For Co3PdSi4 (R3), we search for the biaxial strain in the (10-10) plane that brings the in-plane stress to 3.818 GPa within 0.700 GPa. Each run is a WC calculation in SIESTA. Keep in mind that calculations can be run only at -2, -1, +1 and +2 %, so the answer has to be one of these settings.

Our starting point is -2 %, which gives -7.800 GPa. The result so far is too low, and more stretching needs more tensile stress. On that basis the search continues with +1 %, which returns 3.556 GPa. This is within the tolerance, so the search ends here.